Screening crystals of three elements for a chosen value of maximum zone-centre phonon frequency without LO shift

Among 11 crystals of three elements, I searched for one with a maximum zone-centre phonon frequency without LO shift of 131.80 cm⁻¹, to within 20.00 cm⁻¹, calculating candidates one by one with PBEsol in ABINIT 10.8.3. Earlier calculations give the following volume per atom for the candidates:

| candidate | volume per atom (Å³) |
|---|---|
| AgNbO3 (cubic perovskite) | 12.31 |
| SrBi2O6 (P-31m) | 16.04 |
| LiNbO2 (P6_3/mmc) | 9.42 |
| MgZnTe2 (P3m1) | 30.64 |
| ZrSiC2 (R3m) | 13.14 |
| AlRu2Mo (Heusler) | 13.89 |
| RbSnF3 (cubic perovskite) | 20.44 |
| LiAlH4 (P-43m) | 10.76 |
| In2BP3 (I-4m2) | 20.08 |
| Ga3InSb4 (P-4m2) | 30.08 |
| Ca3SbN (Pm-3m) | 22.15 |

Among crystals of three elements, a larger volume per atom has mostly gone with a lower maximum zone-centre phonon frequency without LO shift in earlier results, so I let that guide which candidate to try. For AgNbO3, the first candidate, I get 500.87 cm⁻¹. That is too high, so I take a crystal with a larger volume per atom: SrBi2O6, with 16.04 Å³. It gives 556.11 cm⁻¹. The result for SrBi2O6 moved away from the target, against the rule of thumb, so the volume per atom is not all that counts. I continue the search. To bring the value down I go to a larger volume per atom: RbSnF3 at 20.44 Å³ gives 119.02 cm⁻¹. The result is close enough to 131.80 cm⁻¹, which makes this the crystal I was after.